The aim is to find the pressure that gives Si3Ge3Sn2 (P3m1) a minimum optical phonon frequency of 33.11 cm⁻¹, to within 0.40 cm⁻¹. We run calculations with LDA in CP2K to find it. Only the following settings are possible for the runs: 0, 2, 4 and 8 GPa.

At 0 GPa, the first run gives 41.65 cm⁻¹. The search started at one end of the range, and the result was too high. That leaves only the settings on one side. I chose 4 GPa for the next run. The result was 38.00 cm⁻¹. A linear estimate from the last two runs gives about 9.4 GPa. The closest setting we have is 8 GPa. The run there gives 33.05 cm⁻¹. So the target of 33.11 cm⁻¹ is met within the tolerance. It took three runs.